## Determination of the share of Sn replaced by Ge required for a target lattice parameter a in Sn (I4_1/amd)

The share of Sn replaced by Ge at which the lattice parameter a of Sn (I4_1/amd) reaches 5.3870 Å, within 0.0300 Å, was determined from MACE-MPA-0 calculations performed with MACE. The search is limited to the values 0, 25, 50 and 75 %, at which calculations can be performed.

At 0 %, a value of 5.9569 Å was obtained. The first run sat at the edge of the available settings and exceeded the target. The search therefore moved inward to 25 %, where the result was 5.7740 Å. A straight line through the last two runs reaches the target at about 78 %. The nearest available setting, 75 %, gave 5.3968 Å. The deviation from the target of 5.3870 Å is smaller than the tolerance, and the search was stopped at this point.